For MoS2 (P6_3/mmc), which number of layers brings the band gap to 0.951 eV, within 0.050 eV? We calculate it with LDA, using FLEUR MaX-R8.1. The crystal structures were relaxed beforehand with PBE+D3(BJ), a different method from the one used here. Only 1, 2, 3 and 5 layers are possible settings for a run here.

Starting from 1 layer, we obtain 1.785 eV.

The first run used an end of the available range and gave a value above the target. Only settings on one side remain, so 3 layers is run next. It gives 0.930 eV. This is close enough to 0.951 eV, within the tolerance. The search ends after two runs.